# Finding the pressure at which TiTa2NbN4 (P2/m) reaches the wanted lattice parameter a

Goal: the pressure at which the lattice parameter a of TiTa2NbN4 (P2/m) reaches 5.2947 Å, within 0.0020 Å. Calculations with PBEsol in VASP 6.6.1 answer this. The available settings are limited to 0, 1.5, 3 and 6 GPa.

The first run, at 0 GPa, gives 5.3050 Å. So far the result is too high, and pressure usually shortens the lattice parameters. The search therefore moves to 3 GPa, giving 5.2868 Å. A linear estimate from the last two runs puts the target near 1.7 GPa. We run at 1.5 GPa, the closest available setting, and get 5.2945 Å. The target, 5.2947 Å, is met within tolerance. Search complete.